The lattice parameter c of PtSi (Pnma) is calculated at several values of share of Si replaced by Ge with PBEsol in VASP, until it reaches 5.9189 Å to within 0.0080 Å. Runs can be carried out at 0, 25, 50, 75 and 100 %, and nowhere in between.

The first run, at 50 %, gives 6.0103 Å. Too high, but with only one point the direction is unclear. A second run at 100 % gives 6.0861 Å. The last step went the wrong way, so the next run is at 25 %, on the other side. It gives 5.9710 Å. This moved towards the target but fell short. A run further on, at 0 %, gives 5.9221 Å. As this is within the tolerance around the target, the search ends.